# Finding the biaxial strain in the (100) plane that gives NiPtIr2Si4 (Pm) a chosen density

At which biaxial strain in the (100) plane does NiPtIr2Si4 (Pm) have a density of 11.13 g/cm³, within 0.02 g/cm³? Calculations with SevenNet-0 in SevenNet provide the answer. It is worth keeping in mind that the runs are limited to a fixed set of settings, namely -3, -2, -1 and 0 %.

We start at 0 % and obtain 10.90 g/cm³.

As stretching a crystal usually lowers its density, and the present value is too low, the search moves towards −1 %. With this setting we obtain 11.02 g/cm³.

From a straight line through the two latest points, the target should lie near −1.9 %. The closest setting available, −2 %, yields 11.13 g/cm³.

Since this lies within the tolerance, no further runs are needed. In total the search took three runs.